Calculations (LDA, Quantum ESPRESSO 7.5) are used to find at which biaxial strain in the (001) plane the density of Cd3HgTe4 (P-43m) equals 6.57 g/cm³, to within 0.01 g/cm³. The available settings are limited to -1, 0, +1 and +2 %.

The first run is made at 0 %. Result: 6.54 g/cm³. The value so far is too low. Since stretching a crystal usually lowers its density, the next setting was taken on the side this indicates: −1 %, which gave 6.59 g/cm³. Neither −1 % nor 0 % gives a result within the tolerance, although the target of 6.57 g/cm³ lies between their results and no setting exists between the two. Closest result: 6.59 g/cm³, for −1 %. The target would be reached at about −0.6 % on a straight line between the two results.